A search for a given electron affinity among films that contain tellurium

Task: among 14 films that contain tellurium, find one with an electron affinity of 4.302 eV, within 0.060 eV. Each candidate is calculated separately with HISS in the unnamed plane-wave code. The crystal structures were relaxed beforehand with PBEsol, a different method from the one used for these values. Earlier calculations give the band gap of each candidate, listed in the table below.

<table>
<tr><th>candidate</th><th>crystal structure</th><th>film</th><th>band gap (eV)</th></tr>
<tr><td>Ge2Pb3Te5(11-20)</td><td>–</td><td>11 Å, Ge at the surface</td><td>0.440</td></tr>
<tr><td>Rh4BiAs3Te4(001)</td><td>–</td><td>12 Å, Bi at the surface</td><td>0.628</td></tr>
<tr><td>Rh4SbAs3Te4(001)</td><td>–</td><td>12 Å, Sb at the surface</td><td>0.795</td></tr>
<tr><td>Ag6TeO6(10-11)</td><td>R-3</td><td>10.0 Å</td><td>1.779</td></tr>
<tr><td>MgZnTe2(110)</td><td>–</td><td>11 Å, Te at the surface</td><td>3.079</td></tr>
<tr><td>Mg5Zn5Te6S4(110)</td><td>–</td><td>11 Å, S at the surface</td><td>2.778</td></tr>
<tr><td>TeO2(101)</td><td>P4_12_12</td><td>12.2 Å</td><td>4.267</td></tr>
<tr><td>RhAsTe(001)</td><td>–</td><td>12 Å, As at the surface</td><td>0.755</td></tr>
<tr><td>PbTe(11-20)</td><td>–</td><td>11 Å, Pb at the surface</td><td>0.235</td></tr>
<tr><td>Mg5Zn5Te6Se4(110)</td><td>–</td><td>11 Å, Se at the surface</td><td>2.966</td></tr>
<tr><td>Rh4As3PTe4(001)</td><td>–</td><td>12 Å, P at the surface</td><td>0.713</td></tr>
<tr><td>GeSn4Te5(11-20)</td><td>R-3m</td><td>8.8 Å</td><td>0.815</td></tr>
<tr><td>Hg2Pb3Te5(11-20)</td><td>–</td><td>11 Å, Hg at the surface</td><td>0.764</td></tr>
<tr><td>ZrInAgTe3(010)</td><td>P2_1/m</td><td>4.1 Å</td><td>1.804</td></tr>
</table>

For films that contain tellurium, the band gap and the electron affinity mostly move in opposite directions in earlier results, with a larger band gap going with a smaller electron affinity. The choice below follows this. The first candidate is Mg5Zn5Te6S4(110), with an electron affinity of 3.423 eV. With the value below the target, GeSn4Te5(11-20) is chosen for its smaller band gap of 0.815 eV. It yields 3.892 eV. That is too low, so the next candidate should have a smaller band gap: PbTe(11-20), with 0.235 eV. It gives 4.304 eV. Here the search ends, since this is the crystal we wanted.